The share of Cd replaced by Zn needed for a chosen lattice parameter a in Cd4Te2SeS (Amm2)

The question is at which share of Cd replaced by Zn the lattice parameter a of Cd4Te2SeS (Amm2) reaches 4.42 Å, within 0.02 Å. We answer it with PBEsol calculations in VASP 6.6.1. The settings we can actually compute are 0, 25, 50, 75 and 100 %, and no others.

The first run, at 25 %, gives 4.35 Å.
This is below the target, and one run is not enough to know which way to move. At 75 % the result is 4.19 Å.
The linear estimate from the last two runs is about 3 %. The nearest setting we can use is 0 %: 4.41 Å.
This is close enough to 4.42 Å, within the tolerance. The search ends after three runs.